For BaSn2PbO6 (P4/mmm), we look for the strain along [110] under uniaxial stress that brings the volume per atom to 14.389 Å³, allowing a deviation of 0.010 Å³, and we do so by running SevenNet-l3i5 calculations in SevenNet. The calculations, however, can be carried out only at -3, -2, -1 and 0 %, so any answer has to come from among these settings.

The first run, at −1 %, gives 14.316 Å³. To correct a value that is too low, we use the fact that stretching a crystal usually gives it more volume. It points to 0 % as the next setting, for which we find 14.387 Å³. That falls within the tolerance, so no further runs are needed, and the search is complete after two runs.